We wish to determine the pressure for which BN (zinc blende) has a lattice parameter a of 3.595 Å, allowing a tolerance of 0.002 Å. Each trial is a calculation with PBEsol, carried out in Quantum ESPRESSO. The search is restricted to the settings at which runs can be performed, namely 0, 4, 8 and 16 GPa.

We begin at 0 GPa, which yields 3.607 Å.

We know from physics that pressure usually shortens the lattice parameters. With the present value too high, the appropriate next setting is 8 GPa, and the calculation there gives 3.583 Å.

From a linear estimate based on the last two runs, the target should be reached at about 4.0 GPa. The run at 4 GPa, the nearest possible setting, gives 3.595 Å.

This agrees with the target within the tolerance, and the search concludes.

We now collect the runs described above in a single table, keeping the order in which they were made.

```json
[
  {"pressure (GPa)": 0, "a (Å)": 3.607},
  {"pressure (GPa)": 8, "a (Å)": 3.583},
  {"pressure (GPa)": 4, "a (Å)": 3.595}
]
```